This search concerns FeCl3 (ReO3 type). We want its change in volume per atom to come to -3.987 %, within 0.400 %, by choosing the pressure. Each setting is calculated with PBE in VASP. The runs are limited to 2, 4, 6 and 8 GPa.

At 6 GPa, the first run gives -10.029 %. The value falls short of the target. A second run is needed to see the trend. At 4 GPa we get -7.261 %.

A linear estimate from the last two runs points to about 1.6 GPa. We take the nearest setting, 2 GPa. The result is -3.995 %. This value is close enough to the target. No further runs are needed.